Among 14 films with (100) faces that contain oxygen, we seek an electron affinity of 2.258 eV, within 0.100 eV. Each trial is one PBE calculation in Quantum ESPRESSO.

From earlier calculations, the candidates have the following values of band gap.

```
candidate        crystal structure    film  band gap (eV)
ScGaO3(100)                   Pnma  10.8 Å          2.591
VPO4(100)                      I-4   5.2 Å          0.742
Sr2ZrHfO6(100)                I4/m   8.7 Å          3.603
CsClO3(100)                 Pmn2_1   9.8 Å          5.120
Mg3ZnO4(100)                I4/mmm  10.7 Å          2.309
LaCuSeO(100)                P4/nmm   4.1 Å          1.106
AlIn2Cu3O6(100)               C2/m   7.1 Å          0.166
ZrO2(100)                   Pca2_1  13.3 Å          3.635
LaVO4(100)                I4_1/amd   7.5 Å          3.134
TiO2(100)                 I4_1/amd   7.6 Å          2.385
BaCaZr2O6(100)                Imm2   8.9 Å          3.538
TiSnO4(100)                  I-4m2   7.8 Å          2.634
ZrTiO4(100)                   C2/m  10.3 Å          1.980
LiSiNO(100)                 Pca2_1   5.2 Å          3.460
```

Use the trend found earlier for films with (100) faces that contain oxygen: a larger band gap mostly means a smaller electron affinity.

Calculating AlIn2Cu3O6(100) first yields an electron affinity of 5.424 eV.

The result is above the target, so we move to a larger band gap and take BaCaZr2O6(100), at 3.538 eV. Result: 2.315 eV.

This is the one looked for. It agrees with 2.258 eV within the tolerance.